Biaxial strain in the (0001) plane needed to reach a target strain normal to the plane in WSe2 (P6_3/mmc)

For WSe2 (P6_3/mmc), the question is which biaxial strain in the (0001) plane gives a strain normal to the plane of 0.404 %, within 0.080 %. Calculations with PBE+D3(BJ), run in VASP 6.6.1, are used to answer it. The runs were limited to -2, -1, +1 and +2 %, and any answer has to be chosen from among these settings.

The search starts at +2 %, and the value there is -0.746 %. Because a crystal that is stretched in a plane usually gets thinner across it, a result that is too low tells us which side to search on. The next run uses -1 % and gives 0.397 %. The value is within the tolerance, which completes the search after two runs.